Among 9 crystals that contain iodine, we look for one whose static permittivity is 12.1, allowing 0.5. Each candidate's static permittivity is calculated in turn using PBE+D3(BJ) in VASP.

For reference, the table lists the minimum direct gap of each candidate, taken from earlier calculations.

| candidate | structure | minimum direct gap (eV) |
|---|---|---|
| MgZnI4 | P2/m | 2.38 |
| Be4I5Br3 | P1 | 4.38 |
| BaI2 | CdI2 type | 3.91 |
| GaSbI3Cl3 | P3 | 1.81 |
| ZrPI | P3m1 | 1.66 |
| BiSbI6 | R3 | 2.14 |
| SbI3 | P-31m | 1.74 |
| LiIO4 | I4_1/a | 1.67 |
| Bi2IBrO2 | P4mm | 2.01 |

For crystals that contain iodine, earlier results indicate that the minimum direct gap and the static permittivity mostly move in opposite directions, with a larger minimum direct gap going with a lower static permittivity. We let this guide the search.

The first candidate is Be4I5Br3, whose static permittivity comes out at 4.5. As this falls short, the next choice is BaI2, whose minimum direct gap of 3.91 eV is smaller, and its result is 6.1. On a straight line through the last two points, the target corresponds to a minimum direct gap of about 2.15 eV. We therefore take BiSbI6, whose minimum direct gap of 2.14 eV is the closest left, and obtain 14.7. Taking the last two results as points on a straight line places the target at a minimum direct gap near 2.68 eV. With 2.38 eV, MgZnI4 is the nearest remaining candidate. It gives 11.8. This crystal satisfies the target of 12.1, which ends the search.